We want to find the strain along [010] under uniaxial stress at which CrPdO2 (C2/m) has a transverse strain of 0.7 %, give or take 0.1 %. To find it, we run LDA calculations in the unnamed code. The available settings are limited to -3, -1.5, +1.5 and +3 %.

Starting at +3 %, the result is -0.7 %. Our current value is too low, and a crystal that is stretched in one direction usually shrinks across it. The search therefore moves to +1.5 %, which gives -0.4 %. A straight line through the last two runs reaches the target at about -4.0 %. The nearest setting available is -3 %, which gives 0.8 %. This lies within the tolerance around the target of 0.7 %, and the search stops after three runs.

Here is a summary of all the runs above, kept in the order in which they were carried out.

| strain (%) | transverse strain (%) |
|---|---|
| 3 | -0.7 |
| 1.5 | -0.4 |
| -3 | 0.8 |